A survey of crystals of space group Pmm2 for a chosen maximum zone-centre phonon frequency without LO shift

The aim is to identify one of 9 crystals of space group Pmm2 with a maximum zone-centre phonon frequency without LO shift of 669.81 cm⁻¹, accurate to 20.00 cm⁻¹, and MACE-MPA-0 calculations in MACE are carried out candidate by candidate. Previous calculations have established the mean nearest-neighbour distance for each candidate, and the table that follows gathers these results.

```
candidate  mean nearest-neighbour distance (Å)
LiScHf2O6                                 2.01
Zr2HfVO8                                  2.04
Zr2TiWSi4                                 2.60
AlIn5N6                                   2.09
ZrHfNb2N4                                 2.24
Zr2HfTiN4                                 2.21
Ca2ScTaO6                                 2.04
HfTi3V2N6                                 2.09
HfTi2VSi4                                 2.57
```

Earlier results for crystals of space group Pmm2 show that those with a larger mean nearest-neighbour distance mostly have a lower maximum zone-centre phonon frequency without LO shift, and this trend guided the choice of candidates. The search starts with Zr2HfTiN4, for which the calculation gives 522.15 cm⁻¹. Because the last value is too low, Zr2HfVO8 is chosen next for its smaller mean nearest-neighbour distance of 2.04 Å, yielding 656.18 cm⁻¹. The crystal thus satisfies the requirement, and the search concluded after two runs.